Which of 10 point defects in crystals that contain calcium has a defect formation energy of 1.2 eV, within 0.3 eV, is determined by calculating the defect formation energy for one candidate at a time with PBEsol in VASP. The table below lists the outward shift of the neighbours of each candidate, taken from earlier calculations.

| candidate | crystal structure | defect | mean outward shift of neighbours (Å) |
|---|---|---|---|
| Ca6SeSO4 | P-3m1 | O vacancy (site 2 of 2), cell of 35 atoms | 0.103 |
| CaLi2SiO4 | I-42m | Ca vacancy, cell of 31 atoms | 0.109 |
| Ca3SnH2 | Cmcm | Ca vacancy (4-fold site), cell of 23 atoms | 0.134 |
| CaCuO2 | P4/mmm | Ca vacancy, cell of 31 atoms | 0.137 |
| CaHfAs2 | R-3m | Ca vacancy, −0.5% biaxial strain in the (0001) plane, cell of 27 atoms | -0.053 |
| CaMnSi | P4/nmm | Si vacancy, cell of 23 atoms | -0.033 |
| CaNi4Si2Pb | P-6m2 | Si-on-Pb antisite, cell of 32 atoms | -0.195 |
| CaTi2PbO6 | P4mm | Pb-on-Ca antisite, cell of 40 atoms | 0.011 |
| CaCd3 | Cu3Au type | Cd vacancy, cell of 31 atoms | 0.037 |
| CaLaCd2 | Heusler | Ca-on-La antisite, cell of 32 atoms | -0.015 |

Earlier results for point defects in crystals that contain calcium show that those with a larger outward shift of the neighbours mostly have a higher defect formation energy. For point defects in crystals that contain calcium, this is used to guide the choice. A value of 7.2 eV is calculated for the first candidate, the Ca vacancy in CaCuO2. As the last value lies above the target, the Ca vacancy in CaHfAs2, with a smaller outward shift of the neighbours of -0.053 Å, follows. It yields 4.0 eV. With the result too high, the Si-on-Pb antisite in CaNi4Si2Pb is calculated next, as its outward shift of the neighbours of -0.195 Å is smaller. The value obtained is -0.4 eV. The search is closed without a match. An outward shift of the neighbours between -0.195 Å and -0.053 Å is called for by the results and the search rule, but none of the untried candidates lies in that interval. The nearest value was found for the Si-on-Pb antisite in CaNi4Si2Pb (-0.4 eV).